### Finding the strain along the line at right angles to a shortest lattice vector under uniaxial stress that gives ZrSn3S8 (single layer) the minimum direct gap we want

Our goal here is a minimum direct gap of 1.06 eV for ZrSn3S8 (single layer), within 0.01 eV. We vary the strain along the line at right angles to a shortest lattice vector under uniaxial stress and calculate each setting with LDA in VASP 6.6.1. We don't relax the structures in these runs. That step uses PBE, a different method, and happens first. Here the calculations cover -1.5, -0.75, 0, +0.75 and +1.5 % and no other settings.

Running first at 0 %, we get 1.08 eV.

We need a lower value but can't tell the direction from one run, so we check +1.5 %. It gives 1.03 eV.

Fitting a straight line to the last two results, we land at roughly +0.60 %. The closest setting is +0.75 %, and there we get 1.05 eV.

That falls inside the tolerance around the target, and we are done after three runs.